**A crystal with a given electron affinity among single layers that contain selenium**

We search 12 single layers that contain selenium for an electron affinity of 5.323 eV, allowing 0.060 eV. One candidate at a time is calculated with optB88-vdW in CP2K 2026.2.

The band gap of every candidate is already known from earlier calculations. The table lists these values.

```json
[
  {"candidate": "BiSb5Se9", "band gap (eV)": 0.67},
  {"candidate": "InSe", "band gap (eV)": 1.42},
  {"candidate": "PtSe2", "band gap (eV)": 1.31},
  {"candidate": "Ge2SeS", "band gap (eV)": 1.61},
  {"candidate": "Bi2Sb4Se9", "band gap (eV)": 0.69},
  {"candidate": "BiSb3Se6", "band gap (eV)": 0.69},
  {"candidate": "W3Se4S2", "band gap (eV)": 1.63},
  {"candidate": "ZrSe2", "band gap (eV)": 0.52},
  {"candidate": "SbAsTe2Se", "band gap (eV)": 0.72},
  {"candidate": "ZrHfSe2S2", "band gap (eV)": 0.76},
  {"candidate": "BiSbTe2Se", "band gap (eV)": 0.79},
  {"candidate": "Bi2Se3", "band gap (eV)": 0.93}
]
```

Earlier results for single layers that contain selenium show that those with a larger band gap mostly have a smaller electron affinity. This guides the choice of the next candidate.

For the first candidate, InSe, the result is 4.786 eV. The value falls short of the target. A crystal with a smaller band gap is next, Bi2Se3 with 0.93 eV, and it gives 5.229 eV. Joining the last two results by a straight line gives a band gap of about 0.83 eV. Among those left, BiSbTe2Se, at 0.79 eV, is nearest. Its result is 4.658 eV. Against the rule of thumb, BiSbTe2Se moved the value away from the target. The band gap alone does not decide the outcome. We are below the target and therefore move to a smaller band gap. For ZrSe2, at 0.52 eV, we find 5.308 eV. This crystal is the one sought, and the search ends.